# SnS2 (P6_3mc): finding the strain along [0001] under uniaxial stress that gives a chosen volume per atom

Which strain along [0001] under uniaxial stress brings the volume per atom of SnS2 (P6_3mc) to 23.367 Å³, within 0.010 Å³? Calculations with rev-vdW-DF2, carried out in VASP, settle this. Calculations can be run only at the settings 0, +0.5, +1 and +1.5 %.

We begin at 0 %. The result is 23.073 Å³. The current value is too low. Since stretching a crystal usually gives it more volume, the setting should move accordingly. The next run uses +1 %. Its value is 23.269 Å³. A straight line through the last two runs reaches the target at about +1.50 %. The nearest available setting is +1.5 %, and it gives 23.368 Å³. The tolerance is satisfied. The search therefore ends.

All of these runs are collected in the following table. They appear in the order in which they were carried out.

| strain (%) | volume per atom (Å³) |
|---|---|
| 0 | 23.073 |
| 1 | 23.269 |
| 1.5 | 23.368 |